For Si3Ge2SnC2 (Cm), we search for the pressure that yields a lattice parameter a of 11.27 Å, allowing a deviation of 0.01 Å. Each trial is a calculation with WC in SIESTA. The settings available for the runs are limited to 0, 1.5, 3 and 6 GPa.

We begin at 6 GPa, where the calculation yields 11.12 Å. The result up to this point is too low. It is known that pressure usually shortens the lattice parameters, so the setting has to be shifted accordingly, and with 1.5 GPa the calculation gives 11.27 Å. The result is close enough to the target value of 11.27 Å to fall within the tolerance, and the search is complete after two runs.